## Finding the biaxial strain in the (001) plane that gives ZrHfO4 (I-4m2) the wanted minimum direct gap

The question here is what biaxial strain in the (001) plane brings the minimum direct gap of ZrHfO4 (I-4m2) to 4.164 eV, to within 0.020 eV. Calculations with PBE in Elk 10.4.9 answer it. The geometries used here were relaxed with PBEsol first. The runs are limited to the following settings: -1.5, 0, +1.5 and +3 %.

The first calculation, at 0 %, gives 4.309 eV.

Above target. To see which way to go, the next run is at +1.5 %, with 4.171 eV.

Close enough to the target of 4.164 eV. Done after two runs.